Which biaxial strain in its plane gives Pt3Te2Se2S2 (single layer) a film height of 3.437 Å, within 0.008 Å? Calculations with PBEsol in CP2K will tell us. Our options for the calculation are -1, 0, +1 and +2 %. Any answer has to be one of these.

Our first run is at 0 %, and it returns 3.388 Å.

That's too low, and from one run we can't tell which way to move, so the next run is at +2 %. It gives 3.281 Å.

Put a straight line through the last two results and it crosses the target around −0.9 %. The closest setting on offer is −1 %, which gives 3.440 Å.

So we are within the tolerance of the target and can stop here.